Memo: elastic constant C13 requirement and candidate selection among crystals of space group P3m1 that contain sulfur

Question: which of 8 crystals of space group P3m1 that contain sulfur has an elastic constant C13 of 46 GPa, within 1 GPa? The elastic constant C13 is calculated for one candidate at a time with PET-OMat-S in UPET.

For each candidate, the mean nearest-neighbour distance is already known from earlier calculations:

| candidate | mean nearest-neighbour distance (Å) |
|---|---|
| Hg8Se3S5 | 2.62 |
| CdCu2HgS4 | 2.37 |
| MgHgS2 | 2.51 |
| Mg2Hg4SeS5 | 2.54 |
| Cd2HgTe2S | 2.72 |
| Cd3Hg3TeS5 | 2.60 |
| Mg2Zn4SeS5 | 2.39 |
| Mg2Cd4SeS5 | 2.53 |

Guided by earlier results for crystals of space group P3m1 that contain sulfur, where a larger mean nearest-neighbour distance mostly came with a lower elastic constant C13, the search picks candidates accordingly.

The first candidate is Hg8Se3S5, and its elastic constant C13 comes out as 30 GPa. That is too low, so a crystal with a smaller mean nearest-neighbour distance is next: CdCu2HgS4, with a mean nearest-neighbour distance of 2.37 Å. It gives 46 GPa. That matches the target of 46 GPa, and the search ends after two runs.